For SrF2 (fluorite), the question is which pressure brings the minimum direct gap to 7.20 eV, within 0.05 eV. Runs with PBE in GPAW settle it. Calculations are available only at the following settings: 0, 5, 10, 15 and 20 GPa.

At 0 GPa, the starting point, the result is 6.87 eV. The first run used a setting at one end of the available range, and its value came out too low. Only the settings on one side of it therefore remain, and the next is 5 GPa, which gives 7.22 eV. This lies within the tolerance of the target, so the search ends after two runs. An interpolation between the runs places the exact value of 7.20 eV at about 4.71 GPa.